## Searching sheets that contain tellurium for a target ionisation energy

This search asks which of 10 sheets that contain tellurium reaches an ionisation energy of 6.016 eV, within 0.020 eV. The ionisation energy is computed for a single candidate at each step, with PBE0@PBE in GPAW. All calculations start from structures relaxed earlier with r2SCAN+D3(BJ).

From earlier calculations we already know the band gap of each candidate:

| candidate | form | band gap (eV) |
|---|---|---|
| Ga5InTe6 | single layer | 2.8 |
| BiSb3Te6 | 2 layers | 1.3 |
| BiSb3Te3Se3 | 2 layers | 1.2 |
| Ga4TeSe3 | 2 layers | 2.7 |
| Bi3SbTe6 | single layer | 1.9 |
| Bi2Sb2Te5S | 2 layers | 1.3 |
| GaTe | 2 layers | 2.6 |
| In2Te5 | 2 layers | 2.2 |
| Bi2Sb4Te3Se6 | single layer | 1.8 |
| Bi5SbTe9 | single layer | 1.8 |

Earlier results give us a hint for sheets that contain tellurium. Those whose band gap is larger mostly have an ionisation energy that is higher, so we pick candidates with that in mind. First up is BiSb3Te3Se3. Its ionisation energy is 5.466 eV. Too low. We move to GaTe, whose band gap is larger at 2.6 eV, and get 5.611 eV. That is too low, so the next candidate should have a larger band gap: Ga5InTe6, with 2.8 eV. It gives 6.026 eV. That meets the target of 6.016 eV, and this crystal is the one we were after.